**Which of the crystals of three elements has the wanted minimum direct gap**

Problem: which of the 9 crystals of three elements has a minimum direct gap of 1.434 eV, to within 0.300 eV? The minimum direct gap is calculated with HSE12s in VASP, one candidate at a time. Structural relaxation had been carried out beforehand with HSE06+D3. For every candidate the mean atomic mass is known in advance:

| candidate | structure | mean atomic mass (u) |
|---|---|---|
| Ca2Al2Se5 | P-3m1 | 59 |
| H3CF | P2_1/c | 7 |
| As2Te2S | R-3m | 87 |
| PbH3F | Pnma | 46 |
| Mg2Al2Se5 | P-3m1 | 55 |
| SiH3F | P2_1/c | 10 |
| Zn2Al2Se5 | P-3m1 | 64 |
| GeH3F | P2_1/c | 19 |
| Al2Cd2Se5 | P-3m1 | 75 |

Among crystals of three elements, a higher mean atomic mass has mostly gone with a smaller minimum direct gap in earlier results, and we use this to choose. The first candidate is GeH3F. Its minimum direct gap comes out at 7.287 eV. Above target, so the next candidate has a higher mean atomic mass. This is Al2Cd2Se5, at 75 u, giving 1.433 eV. The result agrees with the target of 1.434 eV within the tolerance, so this is the crystal sought.